Out of 12 crystals of space group P3m1, we want one whose band gap comes to 0.479 eV, with a tolerance of 0.020 eV. The band gap is computed with PBEsol+D3(BJ) in Quantum ESPRESSO 7.5, one candidate after another. Structure relaxation was done beforehand, using r2SCAN.

Each candidate comes with a known mean atomic mass, listed below.

```
candidate	mean atomic mass (u)
AlIn2AsP2	65.58
Ga3InAs4	77.96
Hg6TeSeS4	128.20
AlInAs2	72.91
Cd6TeSeS4	84.11
InAlSb2	96.33
AlInSbAs	84.62
Ga3InP4	55.99
Ga3InSb4	101.38
Al3SbAs2	58.76
Ga3InN4	47.50
Zn6TeSeS4	60.59
```

For crystals of space group P3m1, earlier results suggest that the mean atomic mass and the band gap move in opposite directions: a higher mean atomic mass mostly means a smaller band gap. The choice of candidate follows this rule. The search begins with Ga3InSb4. Its band gap is 0.000 eV. Too low. We pick Al3SbAs2, whose mean atomic mass is lower at 58.76 u, and obtain 0.649 eV. A straight line through the last two results puts the target at a mean atomic mass of about 69.92 u. Among the remaining candidates, AlInAs2 comes nearest (72.91 u), and it gives 0.466 eV. With this result, the crystal we were after has been found.